Question: at which biaxial strain in the (0001) plane does the volume per atom of ScVC2 (R-3m) reach 10.695 Å³, within 0.020 Å³? The answer is obtained from PBE calculations in SIESTA. Calculations are available only at -0.75, 0, +0.75 and +1.5 %.

At -0.75 %, the calculation yields 10.439 Å³.

The result is too low. The next setting, +0.75 %, was taken on the side indicated by the fact that stretching a crystal usually gives it more volume. It gave 10.652 Å³.

The target has not yet been reached in this direction. At +1.5 %, further on, the value is 10.758 Å³.

No setting meets the tolerance. The neighbouring settings +0.75 % and +1.5 % bracket the target 10.695 Å³, but neither result is close enough. The closest is +0.75 %, with 10.652 Å³. Linear interpolation between the two results reaches the target at about +1.05 %.

Below, each run described above appears in the order it was made.

\begin{tabular}{lr}
\hline
strain (\%) & volume per atom (Å³) \\
\hline
-0.75 & 10.439 \\
0.75 & 10.652 \\
1.5 & 10.758 \\
\hline
\end{tabular}